The question here is which of 10 carbon interstitials in crystals that contain carbon has a defect formation energy of 3.29 eV, within 0.30 eV. The defect formation energy was calculated with PBEsol in Quantum ESPRESSO, for one candidate at a time.

For each candidate, the maximum shift of a host atom is already known from earlier calculations, as listed below.

| candidate | crystal structure | defect | max. shift of a host atom (Å) |
|---|---|---|---|
| Zr3CN | R-3 | C interstitial, cell of 31 atoms | 0.129 |
| Ti2C | Fd-3m | C interstitial, cell of 25 atoms | 0.063 |
| TaNbVC3 | P3m1 | C interstitial, cell of 25 atoms | 0.446 |
| Nb2CS | P6_3/mmc | C interstitial, cell of 33 atoms | 0.690 |
| Ti3CN2 | P-3m1 | C interstitial, cell of 25 atoms | 0.599 |
| VSiC2 | P3m1 | C interstitial, cell of 33 atoms | 0.428 |
| Zr6CN5 | P-3m1 | C interstitial, cell of 37 atoms | 0.629 |
| NbMo2CN2 | P-6m2 | C interstitial, cell of 25 atoms | 0.718 |
| Ti2CO | R-3m | C interstitial, cell of 29 atoms | 0.357 |
| Hf2InC | P6_3/mmc | C interstitial, cell of 33 atoms | 0.188 |

Among carbon interstitials in crystals that contain carbon, a larger maximum shift of a host atom mostly goes with a higher defect formation energy, according to earlier results. This guides which candidate to try next.

We started with the C interstitial in NbMo2CN2, which gives 5.69 eV. Since the result is too high, we moved to a smaller maximum shift of a host atom and calculated the C interstitial in TaNbVC3 (0.446 Å), obtaining 3.32 eV. This meets the target: the C interstitial in TaNbVC3 gives 3.32 eV. In total, two runs were made.